Tuning the Fermi velocity of CrTe (NiAs type) by biaxial strain in the (0001) plane

Using SIESTA and PBEsol, a series of runs was performed on CrTe (NiAs type) to locate the biaxial strain in the (0001) plane at which its Fermi velocity equals 3.056 ×10⁵ m/s within 0.005 ×10⁵ m/s. Before these calculations, all structures were relaxed with PBE. Calculations are available only at -1, 0, +1 and +2 %.

The search begins at 0 %, where the result is 3.020 ×10⁵ m/s.

As the value falls short of the target and the direction is not yet known, the next run is placed at −1 %. It gives 3.010 ×10⁵ m/s.

Since the last change was in the wrong direction, +1 % is tried instead and yields 3.053 ×10⁵ m/s.

As this lies within the tolerance around the target value, 3.056 ×10⁵ m/s, the search stops here after three runs.

The table below lists each run described above, in the sequence in which it was performed.

| strain (%) | mean Fermi velocity (×10⁵ m/s) |
|---|---|
| 0 | 3.020 |
| −1 | 3.010 |
| 1 | 3.053 |